Calculations with PBEsol in VASP were used to find the biaxial strain in the (001) plane at which Cu4I3Cl (P-43m) has a mean nearest-neighbour distance of 2.429 Å, within 0.001 Å. The settings at which runs are possible are limited to -1.5, -1, -0.5 and 0 %.

First, a run at 0 % was made, giving 2.432 Å. It is known that stretching a crystal usually moves its atoms apart. With the current value too high, the search was therefore moved to −0.5 %, where 2.429 Å was found. With this result the target of 2.429 Å is reached within the tolerance, and the search was ended after two runs.